### Targeting a prescribed density of Co2NiCu3Ir2 (P1) via the biaxial strain in the (001) plane

Calculations with MACE-MPA-0 (MACE) are used to find the biaxial strain in the (001) plane that brings the density of Co2NiCu3Ir2 (P1) to 12.33 g/cm³, within 0.02 g/cm³. Calculations are available only at the following settings: -0.8, 0, +0.8 and +1.6 %.

The first setting, +0.8 %, yields 12.47 g/cm³. It is known that stretching a crystal usually lowers its density. As the value so far is too high, the search moves to +1.6 %, which gives 12.34 g/cm³. As this is within tolerance of the target value, no further runs are needed.